Selection of a crystal with a given longitudinal speed of sound from a set of crystals of two elements

Among 10 crystals of two elements, the one with a longitudinal speed of sound of 6.6 km/s, within 0.1 km/s, is sought. The longitudinal speed of sound is calculated for one candidate at a time with PET-OMAD-S in UPET 0.3.1. For each candidate, the volume per atom has been obtained in earlier calculations. These values are collected in the table below.

| candidate | structure | volume per atom (Å³) |
|---|---|---|
| MgHg | CsCl type | 20.27 |
| BaZn | R-3m | 31.92 |
| InN | rock salt | 12.58 |
| SiGe | wurtzite | 21.19 |
| Ag3Bi | Cu3Au type | 19.60 |
| VCr3 | Fm-3m | 11.47 |
| ZnTe | wurtzite | 28.02 |
| RhRu3 | Cu3Au type | 13.38 |
| RhSb3 | Im-3 | 24.75 |
| NiIr3 | P-6m2 | 13.28 |

Earlier results for crystals of two elements show that those with a larger volume per atom mostly have a lower longitudinal speed of sound. This was used to guide the choice of candidates. For MgHg, the first candidate, the longitudinal speed of sound is calculated to be 2.8 km/s. This result is too low, so a crystal with a smaller volume per atom is taken next: VCr3, with a volume per atom of 11.47 Å³. It gives 6.6 km/s. This crystal is thus the one sought, and no further candidates were calculated. In total, two runs were made.